At which pressure does the longitudinal speed of sound of BAs (zinc blende) reach 8.02 km/s, within 0.02 km/s? I answer this with PBEsol calculations in Quantum ESPRESSO 7.5. Keep in mind that the calculations cover just 0, 3, 6, 9 and 12 GPa. Values in between were not computed.

My first run, at 0 GPa, gives 7.73 km/s.

Because the first setting was already the last one available in its direction, a value that is too low leaves me with one side to search. I pick 6 GPa and obtain 7.98 km/s.

That step was in the right direction, though too small. At 9 GPa, further along, I get 8.09 km/s.

I have to stop without a setting that fits. 6 GPa and 9 GPa sit next to each other and bracket 8.02 km/s, but each result is outside the tolerance. Of the two, 6 GPa comes closest at 7.98 km/s. On a straight line between them, the target would be met at about 7.1 GPa.